For W4Se5S3 (P3m1), we look for the biaxial strain in the (0001) plane at which the band gap equals 0.54 eV within a tolerance of 0.01 eV. The answer is found by running PBE calculations in GPAW 26.7.0 at several settings. Structural relaxation was done in a separate, earlier step with PBE+D3(BJ), and the values here were computed on the resulting structures. Runs can be carried out at -2, -1, 0, +1 and +2 % and at no other settings.

The initial run is made at +1 % and gives 0.68 eV.
The result is too high, but one run cannot show which way the setting should change, so the next calculation is done at −1 %. It gives 0.72 eV.
That step moved away from the target. The search therefore turns to the other side, and the run at +2 % yields 0.54 eV.
With this the search was complete, since the result is within the tolerance.